Selecting one of the crystals of space group Pmm2 that contain bismuth by its lattice parameter a

The target is a lattice parameter a of 4.42 Å with a tolerance of 0.03 Å, among 15 crystals of space group Pmm2 that contain bismuth. Calculations use PET-OMat-S in UPET, one candidate at a time.

The candidates and their known mean atomic masses:

\begin{tabular}{lr}
\hline
candidate & mean atomic mass (u) \\
\hline
Be3BiSb & 71.56 \\
InNi6Bi & 84.49 \\
In4BiSb2P & 117.84 \\
AlRuBi2O6 & 64.20 \\
NiCuSnBi & 112.48 \\
Ga4BiSbAs2 & 94.93 \\
CoPdBiAs & 112.31 \\
TaPb2BiO6 & 90.03 \\
In2Co3Cu3Bi2 & 101.50 \\
GaNi6Bi & 78.86 \\
In2Ni6BiSb & 91.25 \\
AlNi6Bi & 73.52 \\
AlInBiAs & 106.43 \\
Ga2In2Bi3As & 133.87 \\
AlGaBiP & 84.16 \\
\hline
\end{tabular}

Among crystals of space group Pmm2 that contain bismuth, a higher mean atomic mass has mostly gone with a larger lattice parameter a in earlier results, and the search uses this. The first candidate is AlGaBiP, with a lattice parameter a of 4.22 Å. To raise the value, the next choice has a higher mean atomic mass: In2Co3Cu3Bi2, with 101.50 u, giving 4.44 Å. This crystal is the match, and the search concludes.